# Which biaxial strain in the (11-20) plane brings the minimum direct gap of AlGa3In2N6 (P3m1) to a set value?

At which biaxial strain in the (11-20) plane does the minimum direct gap of AlGa3In2N6 (P3m1) reach 0.532 eV, within 0.007 eV? You answer this with PBE calculations in Quantum ESPRESSO. You can run the calculation only at -1.6, -0.8, 0, +0.8 and +1.6 %.

At +1.6 %, the first calculation yields 0.344 eV. Since the first run sits at an end of the available range and falls short of the target, the search continues on the one side that is left. The next run uses +0.8 % and gives 0.440 eV. A straight line through the last two runs reaches the target at about +0.03 %. The nearest available setting is 0 %, which gives 0.532 eV. That meets the target within the tolerance. The search ends here, after three runs.